Which of the 13 crystals that contain indium has a minimum direct gap of 2.69 eV, within 0.10 eV, is found by calculating candidates in turn with HSE06 in VASP. Before these calculations, the structures were relaxed with r2SCAN.

The mean atomic mass is already known for each candidate and is listed below.

| candidate | structure | mean atomic mass (u) |
|---|---|---|
| GaInCdSe4 | P222 | 87.55 |
| In3AsP2 | Imm2 | 80.22 |
| AlIn2As2P | Cm | 72.91 |
| InPO4 | I4_1/amd | 34.96 |
| In3SbAs2 | I-4m2 | 102.68 |
| Al2GaInS6 | P-6m2 | 43.09 |
| YSc2AlInN5 | Imm2 | 39.07 |
| Al3InN4 | Cm | 31.47 |
| InAlN2 | R3m | 42.45 |
| Al2InP3 | P3m1 | 43.62 |
| GaInAsP | R3m | 72.61 |
| GaIn2SbAs2 | I-4m2 | 95.16 |
| AlGa2InAs4 | Amm2 | 72.62 |

Within crystals that contain indium, earlier results show that candidates with a higher mean atomic mass mostly have a smaller minimum direct gap. The next candidate is chosen accordingly.

1. For In3SbAs2, the first candidate, the calculated minimum direct gap is 0.21 eV.
2. The last result is too low, so the next candidate has a lower mean atomic mass: Al2InP3, with 43.62 u. It gives 2.75 eV.

The result is within the tolerance, so this is the crystal that was looked for.